Sought here is a crystal among 8 crystals of space group Immm that contain carbon with a formation energy of -0.86 eV/atom, within 0.01 eV/atom. Values come from LDA in VASP 6.6.1, one candidate at a time. Known values of mean atomic mass for the candidates are as follows.

| candidate | mean atomic mass (u) |
|---|---|
| Sc3CoC4 | 30 |
| HfTi2C3 | 52 |
| ZrTi2C3 | 37 |
| TaNb2C3 | 67 |
| Ti2VC3 | 30 |
| ZrHf2C3 | 81 |
| TaNb2CN2 | 68 |
| Ti2TaC3 | 52 |

Earlier results for crystals of space group Immm that contain carbon show that those with a higher mean atomic mass mostly have a lower formation energy. This guides the choice.

With Ti2VC3 as the starting point, the result is -0.79 eV/atom.

Too high. Turning to a higher mean atomic mass, the next candidate is ZrTi2C3 (37 u), which gives -0.85 eV/atom.

The search ends here, after two runs: this crystal meets the target, -0.86 eV/atom.